Here the question is which of 9 crystals of space group P-4m2 gives a minimum optical phonon frequency of 197.0 cm⁻¹. A deviation of 2.0 cm⁻¹ is allowed. The minimum optical phonon frequency is calculated candidate by candidate, using PET-OMat-S+D3(BJ) in UPET.

No calculation is needed for the mean atomic mass. It is known for every candidate, as listed.

| candidate | mean atomic mass (u) |
|---|---|
| GaIn5P6 | 69.14 |
| LiAlBr4 | 58.92 |
| AlGaIn2As4 | 78.25 |
| AlGaIn2Sb4 | 101.67 |
| InAlSb2 | 96.33 |
| Zn3CdO4 | 46.57 |
| AlGaIn2P4 | 56.28 |
| CdHgI4 | 136.77 |
| YScN2 | 40.47 |

The choice is guided by earlier results. In crystals of space group P-4m2, the mean atomic mass and the minimum optical phonon frequency mostly move in opposite directions. A higher mean atomic mass points to a lower minimum optical phonon frequency. Start with AlGaIn2Sb4. The calculation gives 35.3 cm⁻¹. The value falls short. So the search moves to a lower mean atomic mass. Next is YScN2, with 40.47 u. It yields 198.3 cm⁻¹. The value lies within the tolerance. The crystal we wanted has been found.